Which pressure gives Ta3VO10 (Pm) the volume per atom we want?

At which pressure does the volume per atom of Ta3VO10 (Pm) reach 12.38 Å³, within 0.05 Å³? I answer this with r2SCAN calculations in VASP 6.6.1. Runs are available at 0, 5, 10, 15 and 20 GPa and at no other setting.

My first run, at 10 GPa, gives 12.82 Å³. The current result is too high. I use the fact that pressure lowers the volume per atom to choose the side, and run 15 GPa. The result is 12.58 Å³. I fit a straight line to the last two runs and read off about 19.2 GPa. The run at 20 GPa, the nearest available setting, gives 12.35 Å³. That is within the tolerance, which ends the search.